Goal: among 10 films that contain sulfur, one with an ionisation energy of 5.770 eV, within 0.060 eV. The ionisation energy is calculated per candidate with PBEsol in GPAW 26.7.0. The table below lists the band gap of each candidate from earlier calculations.

```
candidate          crystal structure                    film  band gap (eV)
PbS(110)                   rock salt                   8.3 Å          1.230
Pb3Te2S(100)                  I4/mmm                   4.5 Å          1.068
Al2S3(10-10)                    R-3c                   3.5 Å          2.891
ZnS(11-20)                    P6_3mc                   7.6 Å          2.640
Zn6TeSe3S2(100)                   C2                  11.9 Å          1.629
Hf3Sn3Te2S10(110)                  –  8 Å, Te at the surface          0.309
Zn3BeSeS3(11-20)                P3m1                   9.4 Å          2.494
Si2CSO(010)                       Cc                   6.2 Å          3.593
Sn2SeS(100)                   Pmn2_1                   4.1 Å          0.797
GaInS2(100)                   Pmn2_1                   7.6 Å          1.038
```

Within films that contain sulfur, earlier results show that the ionisation energy is mostly higher when the band gap is larger. Candidates are chosen with this in mind.

We start with Zn6TeSe3S2(100) and obtain an ionisation energy of 5.494 eV.

This is too low, so the next candidate has a larger band gap: Zn3BeSeS3(11-20), with 2.494 eV. It gives 5.816 eV.

With this result the target of 5.770 eV is met, and the search among the crystals is complete.